This section looks for the biaxial strain in the (0001) plane at which the mean nearest-neighbour distance of WSe2 (P6_3/mmc) is 2.559 Å, within 0.001 Å. All runs use rev-vdW-DF2 in Quantum ESPRESSO. Calculations can be carried out only at the following settings: 0, +0.75, +1.5 and +2.25 %.

At +0.75 %, the first run gives 2.548 Å. So far the result is too low, and stretching a crystal usually moves its atoms apart. This points to +1.5 % as the next setting, which yields 2.553 Å.

From a linear estimate through the last two runs, the target lies near +2.40 %. The run at +2.25 %, the closest available, gives 2.558 Å. Here the result falls within the tolerance, which concludes the search.